Which of 9 crystals that contain tin has an effective electron mass of 0.30 mₑ, within 0.02 mₑ? We calculate the effective electron mass one candidate at a time with PBEsol in VASP 6.6.1.

For each candidate, the band gap is already known from earlier calculations:

```
candidate          band gap (eV)
ZrGe2SnO6 (Pm)              2.26
Sn3O4 (P4_2/mbc)            1.34
Li8SnPbO8 (Amm2)            1.86
Zr2SnO6 (C2)                3.81
Si5SnC6 (P31m)              2.30
AgSnBO4 (I-4)               0.49
BaZrSnPbO6 (Pmmm)           3.21
Na2SnO3 (Cmcm)              1.98
Sr2ZrSnO6 (I4/m)            4.09
```

Earlier results for crystals that contain tin show that those with a larger band gap mostly have a larger effective electron mass, which guides our choice among them. We start with ZrGe2SnO6, which gives 0.72 mₑ. To bring the value down, the search moves to a smaller band gap and takes Sn3O4 (1.34 eV), which gives 0.29 mₑ. This crystal is the one we were looking for, and the search ends here after two runs.